### Adjusting biaxial strain in its plane to reach a target film height in Hf2VSe6 (single layer)

This section finds the biaxial strain in its plane at which the film height of Hf2VSe6 (single layer) comes to 3.20 Å, within 0.01 Å, using calculations with MACE-MPA-0 in MACE. Calculations are available only at -2.4, -1.2, 0, +1.2 and +2.4 %.

The calculation at 0 %, the first in the series, gives 3.17 Å. The result lies below the target. Since one run cannot show the direction, a second one is made at +2.4 %. It yields 3.11 Å.

A straight line through the last two runs reaches the target at about -1.2 %. The nearest available setting is -1.2 %, which gives 3.20 Å. The target is reached within the tolerance, and the search finishes here.